Screening crystals that contain aluminium by their formation energy

Here we search 9 crystals that contain aluminium for one with a formation energy of -1.1604 eV/atom, accepting a deviation of 0.0400 eV/atom. The calculations, made one candidate at a time, use PET-OMAD-S in UPET. To guide the search we use the mean atomic mass, which is known for each candidate and shown in the following table.

| candidate | mean atomic mass (u) |
|---|---|
| Al6GaBP8 (P-42m) | 30.6 |
| AlGa3Sb4 (Cc) | 90.4 |
| Al4RuMo (Cmmm) | 50.8 |
| AlInTe3 (R-3) | 104.9 |
| Al5B2Sb2As5 (R3m) | 55.3 |
| Al6AsN5 (P31m) | 25.6 |
| AlGa4As3P2 (Cm) | 59.3 |
| AlIn4BAs6 (C222) | 78.9 |
| Sc3AlInN5 (R3m) | 34.7 |

It helps to know a trend seen in earlier results for crystals that contain aluminium: a higher mean atomic mass usually comes with a higher formation energy. We rely on this trend when picking candidates. Our starting candidate is AlInTe3, whose formation energy is found to be -0.2711 eV/atom. The result lies above the target. We therefore turn to Al5B2Sb2As5, which has a lower mean atomic mass of 55.3 u, and obtain -0.1579 eV/atom. The result for Al5B2Sb2As5 has moved away from the target, contrary to the rule of thumb. This shows that the mean atomic mass is not the only factor that matters. We are above the target, so we look for a lower mean atomic mass. The choice falls on Al6AsN5, with 25.6 u, which gives -1.1590 eV/atom. With this result we have found the crystal we were looking for, and no further candidates need to be examined.